This page tracks a search through 11 crystals that contain boron for a maximum zone-centre phonon frequency without LO shift of 734 cm⁻¹ within 10 cm⁻¹, with each candidate calculated separately in SIESTA at the PW91 level.

Each candidate's mean atomic mass is known in advance, as shown in the following table.

| candidate | mean atomic mass (u) |
|---|---|
| InBSbAs (P3m1) | 80.6 |
| HfB2 (P6/mmm) | 66.7 |
| B2PN (P-4m2) | 16.7 |
| GaBP2 (R3m) | 35.6 |
| InBP2 (P-4m2) | 46.9 |
| Ni3B (R-3c) | 46.7 |
| B2AsN (P-4m2) | 27.6 |
| ZrB2 (P6/mmm) | 37.6 |
| TiB (rock salt) | 29.3 |
| BN (wurtzite) | 12.4 |
| B2SbAs (P3m1) | 54.6 |

To pick candidates, we rely on what earlier results for crystals that contain boron show: those with a higher mean atomic mass mostly have a lower maximum zone-centre phonon frequency without LO shift. A first calculation for B2PN gives a maximum zone-centre phonon frequency without LO shift of 911 cm⁻¹. That is too high, so a crystal with a higher mean atomic mass is next: ZrB2, whose mean atomic mass is 37.6 u. It gives 780 cm⁻¹. A straight line through the last two results puts the target at a mean atomic mass of about 44.9 u. Of the remaining candidates, Ni3B comes nearest with 46.7 u, and it gives 663 cm⁻¹. The search is closed without a match. In the course of three runs, the computed results and the search rule together indicated that the crystal we want should have a mean atomic mass between 37.6 u and 46.7 u, yet none of the candidates still left to try has a mean atomic mass in that span. The closest we came was with ZrB2, at 780 cm⁻¹.